Out of 12 point defects in crystals that contain phosphorus, one is sought whose change in volume per atom equals 3.0 % within 0.1 %. The change in volume per atom is computed candidate by candidate with GFN1-xTB in tblite 0.8.0. The table below lists the distance to the site's neighbours for each candidate. These values come from earlier calculations.

```
candidate   crystal structure                                                               defect  mean distance to neighbours (Å)
Al4GaAs4P                 R3m                                           Se-doped, cell of 40 atoms                            2.546
Al3Ga3AsP5               Pmm2                                            S-doped, cell of 24 atoms                            2.455
BP                      I-4m2  As-doped, +1.6% biaxial strain in the (001) plane, cell of 32 atoms                            2.039
GaAlP2                     Cm                                                             8.33% Sn                            2.604
Al3AsP2                  P3m1                                           Se-doped, cell of 48 atoms                            2.510
Al2Ga2As3P              P-4m2                                            N-doped, cell of 32 atoms                            2.058
Al6As5P                  P3m1                                           In-doped, cell of 36 atoms                            2.659
B3PN2                    P3m1                                            C-doped, cell of 24 atoms                            1.637
AlInP2                     Cm                                                             16.7% Zn                            2.581
AlGaIn2P4               P-4m2                                                             12.5% Sn                            2.572
Al2GaAsP2                Imm2                                           Si-doped, cell of 30 atoms                            2.337
Al4AsP3                   R3m                                           Te-doped, cell of 32 atoms                            2.637
```

Earlier work on point defects in crystals that contain phosphorus links the distance to the site's neighbours to the change in volume per atom. Where the distance to the site's neighbours is larger, the change in volume per atom is mostly larger as well. This guides the selection.

The search starts with Si-doped Al2GaAsP2, which gives 1.4 %. Since the result is too low, a candidate with a larger distance to the site's neighbours is chosen. Te-doped Al4AsP3 has a distance to the site's neighbours of 2.637 Å and gives 3.4 %. A linear estimate from the last two results places the target near a distance to the site's neighbours of 2.577 Å. The closest remaining candidate is AlInP2 with 16.7% Zn, at 2.581 Å. Its result is 0.0 %. The value falls short of the target, so the search moves to a larger distance to the site's neighbours. The next candidate, GaAlP2 with 8.33% Sn, has 2.604 Å. It yields 3.0 %. This is the crystal that was looked for. No further candidate needs to be examined.